This section follows a search through 11 crystals that contain zirconium for a formation energy of −1.3636 eV/atom, with a tolerance of 0.0900 eV/atom, where each candidate was calculated in turn with MACE-MPA-0 in MACE. The following table gathers the mean nearest-neighbour distance of the candidates, taken from earlier calculations.

| candidate | structure | mean nearest-neighbour distance (Å) |
|---|---|---|
| Zr4HfTi3Si8 | Pm | 2.54 |
| Zr2Si3O10 | Imm2 | 1.71 |
| SrZrN2 | R-3m | 2.38 |
| ZrSiGeSnO8 | P-1 | 1.88 |
| Zr2SeC | P6_3/mmc | 2.46 |
| Zr2TiSnO8 | Pmma | 2.06 |
| ZrTi2O6 | C2 | 1.84 |
| SrZr3O6 | P4/mmm | 2.25 |
| BaZrNbPbO6 | Pmmm | 2.25 |
| ZrNi2Sn | P6_3/mmc | 2.61 |
| ZrMoN | P3m1 | 2.16 |

Since earlier results for crystals that contain zirconium mostly pair a larger mean nearest-neighbour distance with a higher formation energy, candidates were chosen with this in mind.

1. The first candidate is Zr2SeC, whose formation energy comes out as −1.2010 eV/atom.
2. Since the result lies above the target, the next candidate has a smaller mean nearest-neighbour distance. It is SrZr3O6, at 2.25 Å, and it gives −2.8362 eV/atom.
3. A straight line through the last two results puts the target at a mean nearest-neighbour distance of about 2.44 Å. Of the candidates left, SrZrN2 comes nearest, at 2.38 Å, and it gives −1.3397 eV/atom.

The value is close enough to −1.3636 eV/atom to identify this crystal as the one sought, after three runs.